# Finding the strain along [110] under uniaxial stress that gives Fe (bcc) a chosen mean nearest-neighbour distance

For Fe (bcc), the aim is a mean nearest-neighbour distance of 2.420 Å, within 0.001 Å. The strain along [110] under uniaxial stress is varied, and each setting is calculated with PBEsol in GPAW. The accessible settings are limited to 0, +0.75, +1.5 and +2.25 %.

The search begins at 0 %, which yields 2.427 Å.

The opening run, at an outermost setting, returned a value above the target. All remaining candidates lie on one side of it. The search continues with +1.5 %, which gives 2.420 Å. This meets the target of 2.420 Å within the tolerance. Two runs were needed in total.